In this exercise, the minimum direct gap of 10 crystals of space group I2_12_12_1 that contain arsenic is calculated one at a time with HSE06 in VASP until one comes within 0.050 eV of 1.288 eV. Structures were not relaxed with the method used here but earlier, with r2SCAN.

For every candidate, the mean atomic mass is already available:

```
candidate,mean atomic mass (u)
ZnSiAsP,49.8
CdSiSbAs,84.3
CaSiAsP,43.5
AlGaAsP,50.7
MgSiAsP,39.6
ZnSiSbAs,72.5
CdSiAsP,61.6
AlGaSbAs,73.3
MgSiSbAs,62.3
AlGaBiAs,95.2
```

The choice is guided by earlier results for crystals of space group I2_12_12_1 that contain arsenic, where a smaller minimum direct gap is mostly found together with a higher mean atomic mass.

The first candidate is CdSiSbAs, with a minimum direct gap of 0.812 eV. With the value below the target, ZnSiSbAs is chosen for its lower mean atomic mass of 72.5 u. It yields 1.048 eV. From a linear estimate based on the last two results, the target lies near a mean atomic mass of 60.5 u. We take CdSiAsP (61.6 u) and get 1.879 eV. That is too high, so the next candidate should have a higher mean atomic mass: MgSiSbAs, with 62.3 u. It gives 1.269 eV. Here the search ends, since this is the crystal we wanted.